Picking from crystals of space group P4mm that contain ruthenium the crystal closest to a target lattice parameter a

Target: a lattice parameter a of 2.7943 Å, give or take 0.0500 Å. Candidates: 14 crystals of space group P4mm that contain ruthenium. Method: SevenNet-0 in SevenNet, one crystal per run. The mean atomic mass is known for all candidates. Here it is:

| candidate | mean atomic mass (u) |
|---|---|
| BaZrRuPbO6 | 63.28 |
| NiRuSiGe | 65.12 |
| AlGaCoRu | 64.18 |
| SrRu2PbO6 | 59.30 |
| Al2CoPtRu2 | 85.02 |
| BaSrTiRuO6 | 46.99 |
| Co3Ni3Ru2 | 69.38 |
| Al2CuPtRu2 | 85.79 |
| Ti2Al3IrRu4 | 77.32 |
| Al5Ni3CuRu | 47.56 |
| CoNiPtRu | 103.44 |
| CoCuPtRu | 104.66 |
| SrCaRuSnO6 | 44.35 |
| NiAgRu2 | 92.18 |

In earlier results for crystals of space group P4mm that contain ruthenium, mean atomic mass and lattice parameter a mostly move in opposite directions: a higher mean atomic mass, a smaller lattice parameter a. That tells us where to look.

We start with Al5Ni3CuRu, which gives 2.9489 Å.

Above target. Next is BaZrRuPbO6, with a higher mean atomic mass of 63.28 u. Result: 4.1345 Å.

BaZrRuPbO6 went the wrong way, against the rule of thumb. The mean atomic mass does not decide everything. We continue. Since that is too high, we pick a crystal with a higher mean atomic mass, namely CoCuPtRu at 104.66 u. It gives 2.6447 Å.

The last two results, on a straight line, point to a mean atomic mass of about 100.50 u. CoNiPtRu is closest with 103.44 u and gives 2.6377 Å.

The rule of thumb fails for CoNiPtRu: its result moves away from the target. The mean atomic mass is not the whole story, and we keep going. Since that is too low, we pick a crystal with a lower mean atomic mass, namely NiAgRu2 at 92.18 u. It gives 2.7785 Å.

That fits, so the search stops with this crystal after five runs.